Objective: identify which of 10 crystals that contain fluorine has a volume per atom of 17.9 Å³, within 0.2 Å³. The volume per atom is calculated for one candidate at a time with PBE+D4 in VASP.

For guidance, the previously known mean atomic mass of each candidate is listed.

| candidate | structure | mean atomic mass (u) |
|---|---|---|
| CdF2 | fluorite | 50 |
| ScF3 | ReO3 type | 25 |
| PbF2 | fluorite | 82 |
| RbCdF3 | cubic perovskite | 51 |
| WF | R3m | 101 |
| NaF | rock salt | 21 |
| CaF2 | fluorite | 26 |
| KMgF3 | cubic perovskite | 24 |
| BaF2 | fluorite | 58 |
| GaF | CsCl type | 44 |

Selection rule, valid for crystals that contain fluorine: a higher mean atomic mass mostly indicates a larger volume per atom, according to earlier results. Starting with ScF3, the calculation yields a volume per atom of 16.6 Å³. To raise the result, GaF is chosen, whose mean atomic mass is higher (44 u). Its value is 15.2 Å³. The result for GaF moved away from the target, contrary to the rule of thumb. Mean atomic mass therefore does not determine the outcome alone. The search continues. To raise the result, PbF2 is chosen, whose mean atomic mass is higher (82 u). Its value is 17.9 Å³. The search is complete: the crystal sought has been identified after three runs.